Task: find the pressure at which the band gap of Sr3ZrHfTiO9 (Amm2) reaches 2.52 eV, within 0.01 eV. We answer this with rev-vdW-DF2 calculations in CP2K. The available settings are 0, 3, 6 and 12 GPa. No other values can be used.

First we calculate at 6 GPa. This gives 2.59 eV. The result is above the target. To find the direction, we run at 0 GPa. This gives 2.52 eV. This is within the tolerance, so the search ends.